Point defects in crystals that contain scandium: looking for a chosen defect formation energy

Which of 16 point defects in crystals that contain scandium has a defect formation energy of −2.8 eV, within 0.4 eV? We calculate the defect formation energy one candidate at a time with PET-OMat-S in UPET.

Earlier calculations give the outward shift of the neighbours of each candidate, listed below.

```
candidate	crystal structure	defect	mean outward shift of neighbours (Å)
Y2ScAlN4	R-3m	N vacancy (next to 3 Sc and 3 Y), cell of 31 atoms	0.06
ScAlMgO4	R3m	Mg vacancy, +0.5% biaxial strain in the (0001) plane, cell of 27 atoms	0.15
ScAuGe	P6_3mc	Sc-on-Ge antisite, cell of 36 atoms	0.04
ScSbTe2Se	R3m	Te vacancy (next to 3 Sc), −1% biaxial strain in the (0001) plane, cell of 34 atoms	0.29
Ho3ScN4	Pm-3m	N vacancy (next to 6 Ho), cell of 31 atoms	0.07
Sc3Al2InN6	P4mm	Al-on-In antisite, cell of 48 atoms	-0.11
ScTaGe2Te2	P4mm	Te vacancy (5-fold site), cell of 23 atoms	0.05
Sc2Al3In3N8	Cmm2	Al vacancy (site 2 of 2), cell of 31 atoms	0.48
ScZr	P3m1	Zr-on-Sc antisite (site 3 of 5), cell of 40 atoms	-0.01
Sc2GaN3	P3m1	Sc vacancy (site 2 of 4), cell of 35 atoms	0.32
Y2ScInN4	R3m	In vacancy, cell of 31 atoms	0.11
Sc2AlN3	P2/m	Al-on-Sc antisite (site 2 of 3), cell of 24 atoms	-0.07
ScCu2N2Cl	P-6m2	Cl-on-N antisite, cell of 24 atoms	0.28
ScAl3	Cu3Au type	Sc vacancy, cell of 31 atoms	-0.07
Y2Sc2InN5	C2/m	Y vacancy, cell of 29 atoms	0.15
ScZnInO4	R3m	Zn-on-In antisite, cell of 28 atoms	0.00
```

To pick the next candidate, it helps that in earlier results for point defects in crystals that contain scandium, those with a larger outward shift of the neighbours mostly had a higher defect formation energy.

We start with the Sc-on-Ge antisite in ScAuGe, which gives a defect formation energy of 1.7 eV.

The result is too high, so the next outward shift of the neighbours should be smaller. The Al-on-In antisite in Sc3Al2InN6 has −0.11 Å. It gives −3.1 eV.

With that, the crystal we were after is found, after two runs.